Target: a formation energy of −0.1504 eV/atom, tolerance 0.0200 eV/atom, among 9 crystals with the half-Heusler structure. The calculations use AM05 in SIESTA and treat one candidate at a time. The table lists the volume per atom of every candidate, taken from earlier calculations.

| candidate | volume per atom (Å³) |
|---|---|
| NaBeAs | 16.132 |
| LiAlSn | 21.982 |
| TiNiGe | 14.512 |
| TiFeSb | 16.982 |
| TaNiSi | 14.665 |
| ZrNF | 11.516 |
| TiRuSb | 19.052 |
| LiAlGe | 17.894 |
| LiAlSi | 17.291 |

Earlier results on crystals with the half-Heusler structure guide the selection. Where the volume per atom is larger, the formation energy is mostly higher as well.

The search begins with ZrNF, whose formation energy is −2.4789 eV/atom. Since the value is too low, we choose LiAlSn, whose volume per atom is larger at 21.982 Å³. Its result is −0.1394 eV/atom. This crystal meets the target of −0.1504 eV/atom. The search ends after two runs.